# The band gap of crystals that contain indium and the choice of one crystal to match a target

The exercise asked which of 9 crystals that contain indium had a band gap of 1.29 eV, within 0.08 eV. The band gap was calculated with PBE in GPAW, one candidate at a time. The structures used here had first been relaxed with a different method, PBEsol.

The known mean atomic mass of each candidate is given below.

```
candidate   structure  mean atomic mass (u)
Zr3InN4         Pm-3m                  55.6
Al5InAs6         Pmm2                  58.3
YV2InO8           I-4                  36.1
InMo3Te3       P6_3/m                 112.2
ScIn3O6         P-3m1                  48.5
Ga2In2SbP3       Fmm2                  73.0
Ga2In2AsP3       Pmm2                  67.1
In6WO12           R-3                  56.0
In2SbAs        P4/mmm                 106.6
```

Earlier data on crystals that contain indium showed a higher mean atomic mass mostly paired with a smaller band gap. The next candidate was chosen with this in mind. For the first candidate, Zr3InN4, the calculation gave 0.00 eV. The last value fell short of the target, so YV2InO8, with its lower mean atomic mass of 36.1 u, was calculated next, giving 2.05 eV. The linear estimate from the last two runs was a mean atomic mass of about 43.3 u. Among the crystals left, ScIn3O6, at 48.5 u, was nearest, and its calculation gave 1.31 eV. The value was close enough to 1.29 eV, and the search stopped with this crystal.